Using PBEsol in the unnamed code, we calculate the band gap of 10 crystals that contain selenium one after the other until one reaches 0.56 eV within 0.06 eV. The starting point is the formation energy of each candidate, which earlier calculations supply as follows.

| candidate | formation energy (eV/atom) |
|---|---|
| ScGaCu2Se4 (I-4) | -0.685 |
| In3Ag5Se4 (Cm) | -0.059 |
| Sn3PbSeS3 (P4/mmm) | -0.462 |
| Mg7HgTe2Se6 (Amm2) | -0.978 |
| Mg8Se3S5 (P3m1) | -1.338 |
| Y2CuPSe2 (I-4m2) | -1.010 |
| Hg4SeS3 (Cm) | -0.195 |
| CdSn4Se5 (I4/m) | -0.445 |
| Cd6Se5S (R3) | -0.579 |
| Al4CdAs4Se (R3m) | -0.457 |

The choice of the next candidate follows a trend seen in earlier results for crystals that contain selenium: a higher formation energy mostly comes with a smaller band gap.

We begin with Mg7HgTe2Se6, which gives 1.40 eV. Since the result exceeds the target, the next candidate has a higher formation energy. We take Cd6Se5S (-0.579 eV/atom) and find 0.61 eV. The result meets the target of 0.56 eV, so this crystal is the one sought.